The question taken up next concerns NbP (I4_1md): which pressure gives it a maximum zone-centre phonon frequency without LO shift of 288 cm⁻¹, to within 1 cm⁻¹? It is settled by calculations with MACE-MPA-0 in MACE. Calculations are available at 0, 2.5, 5 and 7.5 GPa and at no other settings.

Starting at 0 GPa gives a value of 280 cm⁻¹. Too low a value from the first run, made at the end of the available range, leaves only one direction open. The next run therefore uses 2.5 GPa and gives 289 cm⁻¹. Since this falls within the tolerance, the search is complete.